Which of 11 crystals that contain selenium gives a formation energy of -0.584 eV/atom? We accept results within 0.030 eV/atom. Calculations use r2SCAN in VASP 6.6.1, one candidate at a time.

The mean atomic mass is already known for every candidate. It is listed below.

| candidate | mean atomic mass (u) |
|---|---|
| GeSnSb2TeSe4 (Cm) | 97.6 |
| Mg2SnSe2S (I4mm) | 59.6 |
| Cd5Te4Se (I4/mmm) | 115.1 |
| Pb4Te2SeS (P3m1) | 149.4 |
| Zn2Cd3Se2S3 (R3m) | 72.2 |
| Zn4CdSe3S2 (R3m) | 67.5 |
| Hg4TeSe3 (P3m1) | 145.9 |
| InCuSeS (P1) | 72.3 |
| Pb3Te2Se (I4/mmm) | 159.3 |
| ZrTi3Se8 (P-4m2) | 72.2 |
| Sn3Pb5Se8 (P2/m) | 126.5 |

We pick candidates using earlier results for crystals that contain selenium. In that group, mean atomic masses and formation energies mostly rise together.

1. We start with Pb4Te2SeS. The result is -0.432 eV/atom.
2. The result is above the target. The next candidate should have a lower mean atomic mass. We take Sn3Pb5Se8, whose mean atomic mass is 126.5 u, and get -0.573 eV/atom.

This is the crystal the search was after. It took two runs to find it.